## Finding the share of As replaced by P that gives In2CdSnAs4 (I-42m) a target mean nearest-neighbour distance

This work finds, by PET-OMat-S calculations with UPET, the share of As replaced by P for which the mean nearest-neighbour distance of In2CdSnAs4 (I-42m) equals 2.672 Å to within 0.005 Å. The accessible settings are limited to 0, 25, 50, 75 and 100 %.

Starting from 25 %, the result is 2.612 Å.
This is too low, and one run does not indicate the direction, so a second run at 50 % follows. It gives 2.599 Å.
Going back the other way to 0 % gives 2.671 Å.
This lies within the tolerance of the target, so the search ends after three runs.

For reference, each run is given below in chronological order.

| share replaced (%) | mean nearest-neighbour distance (Å) |
|---|---|
| 25 | 2.612 |
| 50 | 2.599 |
| 0 | 2.671 |